We want to find the pressure at which BaTi2PbO6 (P4/mmm) has a density of 7.57 g/cm³, give or take 0.03 g/cm³. To get there, we run PBEsol in Quantum ESPRESSO. We can only run it at 0, 5, 10 and 15 GPa, so those are the settings to pick from.

The first run, at 0 GPa, gives 7.23 g/cm³. We know that pressure raises the density. With the current value too low, the sensible next step is 10 GPa, and that gives 7.59 g/cm³. This result meets the target within the tolerance, and with two runs made, we're finished.